The strain along [11-20] under uniaxial stress at which CdHClO (P6_3mc) attains a volume per atom of 16.143 Å³, within 0.007 Å³, is sought through calculations with PBE in VASP 6.6.1. The computed data cover only the settings -1.2, 0, +1.2 and +2.4 %.

Run one, at +2.4 %, gives 16.188 Å³. It is known that stretching a crystal usually gives it more volume. As the value obtained so far is too high, +1.2 % is chosen next and yields 16.145 Å³. The result matches the target of 16.143 Å³ within the tolerance, so the search ends after two runs.